Locating a crystal with a specified minimum optical phonon frequency among crystals of space group P3m1 that contain sulfur

Which of the 10 crystals of space group P3m1 that contain sulfur has a minimum optical phonon frequency of 64.9 cm⁻¹, to within 2.0 cm⁻¹? The minimum optical phonon frequency is calculated for one candidate at a time with PBEsol in Quantum ESPRESSO 7.5. Values of bulk modulus from earlier calculations are available for all candidates:

```
candidate  bulk modulus (GPa)
MgCdSeS                  54.2
Mg3Se2S                  50.7
Zn3HgSeS3                69.0
BeHgS2                   70.0
Mg3TeSeS                 45.2
Hg2TeS                   47.7
Zn2BeS3                  84.0
Zn4TeS3                  68.1
Cd2HgTeS2                51.6
MgCdS2                   60.2
```

The choice of candidate is guided by earlier results for crystals of space group P3m1 that contain sulfur: in these, the bulk modulus and minimum optical phonon frequency mostly rise together, so a higher bulk modulus points to a higher minimum optical phonon frequency.

First, Zn3HgSeS3 is calculated, giving 29.2 cm⁻¹.

The last result is short of the target, so the search moves to Zn2BeS3, which has a higher bulk modulus (84.0 GPa). It returns 65.6 cm⁻¹.

This is the crystal the search was looking for, so it ends here.